Which of 10 crystals of three elements has an effective hole mass of 1.8 mₑ, within 0.1 mₑ? You calculate the effective hole mass for one candidate at a time with r2SCAN in Quantum ESPRESSO 7.5. A separate PBE relaxation fixed the crystal structures before this step.

The following table shows, for each candidate, the minimum direct gap that earlier calculations report.

| candidate | structure | minimum direct gap (eV) |
|---|---|---|
| Zr3HfS8 | P-4m2 | 1.19 |
| YAlO3 | P3m1 | 3.52 |
| ZnSiN2 | P3m1 | 0.83 |
| KTaO3 | R-3 | 4.66 |
| KClO3 | R3m | 5.75 |
| Rb3BrCl2 | P-3m1 | 5.15 |
| LiTaO3 | R-3 | 4.58 |
| LiHS | Pmc2_1 | 3.92 |
| Na3IO | Pm-3m | 2.55 |
| MgSiO3 | R3c | 5.79 |

We pick candidates with a simple rule that holds for crystals of three elements: a larger minimum direct gap usually comes with a larger effective hole mass.

For KClO3, the first candidate, you obtain 3.6 mₑ.

Too high, so you choose Na3IO, whose minimum direct gap is smaller at 2.55 eV. The calculation gives 1.5 mₑ.

A linear estimate from the last two results points to a minimum direct gap near 3.01 eV. The closest remaining candidate is YAlO3 (3.52 eV), which yields 1.4 mₑ.

The rule of thumb fails for YAlO3, whose result lies further from the target. Other factors besides the minimum direct gap matter, and the search continues. To raise the value, you take LiTaO3, with a larger minimum direct gap (4.58 eV), and obtain 1.8 mₑ.

That matches the target of 1.8 mₑ, and the search ends after four runs.